Calculations with PBE in VASP 6.6.1 were run on 12 films that contain tungsten, one at a time, to find one whose surface energy reached 2.42 J/m² within 0.06 J/m².

Earlier calculations had given the mean nearest-neighbour distance for every candidate. These values are listed below.

| candidate | crystal structure | film | mean nearest-neighbour distance (Å) |
|---|---|---|---|
| TiVW2N2(100) | Imm2 | 4.2 Å | 2.09 |
| VW3Si8(010) | Immm | 3.9 Å | 2.50 |
| MgW(100) | Cmmm | 8.4 Å | 2.70 |
| Nb2WMo2(010) | Fmm2 | 4.6 Å | 2.61 |
| NbW4(0001) | R-3m | 9.3 Å | 2.62 |
| W2Mo(010) | Fmmm | 9.0 Å | 2.69 |
| TaWMo(010) | Fmm2 | 6.9 Å | 2.74 |
| ZrWC(11-20) | P3m1 | 4.7 Å | 2.10 |
| AlWCN(11-20) | P3m1 | 4.7 Å | 1.90 |
| NbW2(001) | I4/mmm | 14.5 Å | 2.72 |
| WSiC2(11-20) | R3m | 6.2 Å | 1.88 |
| TiWO4(100) | Imm2 | 8.0 Å | 1.87 |

The next candidate was chosen using earlier results for films that contain tungsten, in which a larger mean nearest-neighbour distance mostly came with a higher surface energy. The first crystal calculated was AlWCN(11-20), with a result of 1.72 J/m². Result too low. Moved to a larger mean nearest-neighbour distance with TiVW2N2(100) (2.09 Å): 1.82 J/m². Too low, so a crystal with a larger mean nearest-neighbour distance was taken next: VW3Si8(010) (mean nearest-neighbour distance 2.50 Å). It gave 2.32 J/m². The last two results, joined by a straight line, placed the target near a mean nearest-neighbour distance of 2.58 Å. The nearest candidate left, Nb2WMo2(010) at 2.61 Å, was run next and gave 2.58 J/m². Stopped the search after four runs. The results and the search rule placed the mean nearest-neighbour distance of the wanted crystal between 2.50 Å and 2.61 Å. No remaining candidate had a mean nearest-neighbour distance in that range. The closest was VW3Si8(010), with 2.32 J/m².